## Searching among crystals of space group I4mm for a crystal with a chosen transverse speed of sound

Target for this search: a transverse speed of sound of 3.631 km/s, within 0.100 km/s, among 15 crystals of space group I4mm. Candidates are calculated in turn with PBEsol in VASP.

Below, each candidate is listed with its known mean atomic mass.

\begin{tabular}{lr}
\hline
candidate & mean atomic mass (u) \\
\hline
WSiGe & 94.9 \\
K4Li4Te3S & 49.9 \\
CaLaAlO4 & 38.6 \\
AlNiPt & 93.6 \\
Zr3HfSi4S4 & 57.7 \\
YVAl6 & 37.7 \\
Nb2V2Si4As3P & 54.6 \\
Al3CuRu & 49.1 \\
Ti2NbCN2 & 38.1 \\
Hf2NbCN2 & 81.7 \\
Hf2NbC2N & 81.3 \\
Na4Ag4Te2SeS & 74.1 \\
CoNiPt & 104.2 \\
AlCoAg & 64.6 \\
Zr2NbCN2 & 52.6 \\
\hline
\end{tabular}

For crystals of space group I4mm, earlier results indicate that transverse speed of sound mostly falls where mean atomic mass is higher. The search uses this to pick candidates. For the first candidate, AlCoAg, the transverse speed of sound comes out at 2.834 km/s. Since the result is too low, Al3CuRu is chosen next for its lower mean atomic mass of 49.1 u, and it gives 3.667 km/s. That matches 3.631 km/s closely enough, so the search stops after two runs.